Tuning ZnCdSi2As4 (I-4) to a chosen volume per atom by varying the biaxial strain in the (100) plane

For ZnCdSi2As4 (I-4), we look for the biaxial strain in the (100) plane at which the volume per atom comes to 23.31 Å³ within 0.04 Å³. All runs use HSE06 and are done in the unnamed code. Runs can be done at -1, 0, +1 and +2 %, but not at any setting in between or beyond.

The first run, at 0 %, gives 22.83 Å³.

So far the value is too low. Since stretching a crystal usually gives it more volume, the next setting to try is +2 %, which gives 23.31 Å³.

That is close enough to the target of 23.31 Å³, so the search ends after two runs.